The task: find, among 10 crystals of space group Fm-3m, a crystal whose band gap is 4.901 eV within 0.200 eV. We run r2SCAN in the unnamed plane-wave code, one candidate at a time.

Earlier calculations give the formation energy of each candidate. The table below lists them.

<table>
<tr><th>candidate</th><th>formation energy (eV/atom)</th></tr>
<tr><td>Ba2AlOsS6</td><td>-1.17</td></tr>
<tr><td>Ba2ZrPdO6</td><td>-2.62</td></tr>
<tr><td>Sr2HfSnO6</td><td>-3.05</td></tr>
<tr><td>Sr2GaOsO6</td><td>-2.29</td></tr>
<tr><td>Cu7Rh</td><td>0.00</td></tr>
<tr><td>Ba2YSbO6</td><td>-2.96</td></tr>
<tr><td>LiInW2O6</td><td>-1.92</td></tr>
<tr><td>CeTl3F6</td><td>-2.73</td></tr>
<tr><td>Na3Bi</td><td>-0.49</td></tr>
<tr><td>Na6MnCl8</td><td>-2.01</td></tr>
</table>

For crystals of space group Fm-3m, earlier results point to a pattern: when the formation energy is higher, the band gap is mostly smaller. We choose candidates with that in mind.

First up is CeTl3F6, which gives 0.000 eV.

Since that is too low, we choose Sr2HfSnO6, with a lower formation energy of -3.05 eV/atom, and obtain 4.862 eV.

This is the crystal we were after, found after two runs.